**Finding a target band gap among crystals that contain oxygen**

The goal is a crystal with a band gap of 2.389 eV. A deviation of up to 0.100 eV is accepted. There are 11 crystals that contain oxygen to choose from. We calculate them one by one with BLYP in Quantum ESPRESSO. Earlier calculations give the formation energy of each candidate. The table lists these values.

<table>
<tr><th>candidate</th><th>structure</th><th>formation energy (eV/atom)</th></tr>
<tr><td>ZnO</td><td>zinc blende</td><td>-1.51</td></tr>
<tr><td>BaSrHf2O6</td><td>I-42m</td><td>-3.50</td></tr>
<tr><td>ZnO</td><td>wurtzite</td><td>-1.51</td></tr>
<tr><td>ZnO</td><td>P4_2/mnm</td><td>-1.50</td></tr>
<tr><td>BaSrZrHfO6</td><td>I-4</td><td>-3.46</td></tr>
<tr><td>LaNbSiGeO8</td><td>I-4m2</td><td>-2.54</td></tr>
<tr><td>LaNbGe2O8</td><td>I-4m2</td><td>-2.25</td></tr>
<tr><td>ZnO</td><td>rock salt</td><td>-1.27</td></tr>
<tr><td>LaNbSi2O8</td><td>I-4m2</td><td>-2.85</td></tr>
<tr><td>HfNbO4</td><td>P-4m2</td><td>-3.00</td></tr>
<tr><td>HfTiO4</td><td>P-4m2</td><td>-3.26</td></tr>
</table>

Earlier work on crystals that contain oxygen shows a trend. A higher formation energy mostly comes with a smaller band gap. The next candidate is chosen with this in mind.

1. The search begins with ZnO (zinc blende), which gives a band gap of 0.700 eV.
2. This is too low. So a crystal with a lower formation energy is next: LaNbSiGeO8, with a formation energy of -2.54 eV/atom. It gives 2.138 eV.
3. From the last two results, a linear estimate gives a formation energy of about -2.72 eV/atom. Among the remaining crystals, LaNbSi2O8 is nearest, at -2.85 eV/atom. The calculation gives 2.171 eV.
4. This lies below the target. We therefore try HfTiO4, whose formation energy is lower, at -3.26 eV/atom. Its result is 2.347 eV.

This is the crystal that was sought.